The aim was to find the biaxial strain in the (0001) plane for which the density of CoCu (P3m1) equals 9.19 g/cm³ to within 0.02 g/cm³. To this end, optB88-vdW calculations were run with SIESTA. Only the settings -1.5, -0.75, 0, +0.75 and +1.5 % can be used for the runs.

Initially, 0 % was used, and 8.99 g/cm³ was obtained. So far the result is too low. It is known that stretching a crystal usually lowers its density. Accordingly, -0.75 % is chosen as the next setting, and 9.08 g/cm³ is obtained. A straight line through the last two runs reaches the target at about -1.67 %. The nearest available setting, -1.5 %, was used next and gave 9.18 g/cm³. This lies within the tolerance, and the search is ended.